This study addressed the biaxial strain in the (100) plane required for a minimum direct gap of 2.52 eV in TaNbV2O10 (Pm), within 0.02 eV. The minimum direct gap was calculated with r2SCAN+D3(BJ)-ATM using the unnamed plane-wave code. The geometries were taken from an earlier relaxation with r2SCAN. Only the settings -2.4, -1.2, 0, +1.2 and +2.4 % were available for the calculations.

A first calculation was performed at 0 % and yielded 2.22 eV. The value so far was too low, so a second calculation was performed at -1.2 % to determine the direction. This gave 2.37 eV. A linear estimate from the last two runs placed the target near -2.4 %. The run at -2.4 %, the closest available setting, yielded 2.52 eV. The result was accordingly accepted as matching the target of 2.52 eV, and the search was stopped.